### Biaxial strain in its plane as a route to a target density of states near the Fermi level in NbSe2 (single layer)

For NbSe2 (single layer), the aim is a density of states near the Fermi level of 0.940 states/eV per atom, within 0.005 states/eV per atom, and the biaxial strain in its plane needed for it is sought through calculations with PBE in CP2K. Runs could be performed at 0, +1.2, +2.4 and +3.6 % and at no other settings.

The search begins at +3.6 %, which gives 1.018 states/eV per atom. With the first run placed at the extreme end of the range and its result too high, the search could only move in one direction. +2.4 % was therefore tried next, giving 0.978 states/eV per atom.

On a straight line through the two latest results, the target falls at about +1.3 %, and the run at +1.2 %, the nearest available setting, gives 0.942 states/eV per atom. That result is within the tolerance, and no further runs were needed.